The task is to find the biaxial strain in the (001) plane at which BaSe (rock salt) has a density of 4.680 g/cm³, within 0.009 g/cm³. The runs use PBE in VASP. At settings other than 0, +0.8, +1.6 and +2.4 %, no runs are possible.

Run one is made at 0 % and gives 4.869 g/cm³.

The value so far is too high. Since stretching a crystal usually lowers its density, the next setting is +1.6 %, which gives 4.743 g/cm³.

By a linear estimate from the last two runs, the target lies near +2.40 %. The closest setting available, +2.4 %, gives 4.682 g/cm³.

Here the result meets the target of 4.680 g/cm³ within the tolerance, and the search is finished.

For reference, here are all the runs in the sequence in which they were made.

```
strain (%)	density (g/cm³)
0	4.869
1.6	4.743
2.4	4.682
```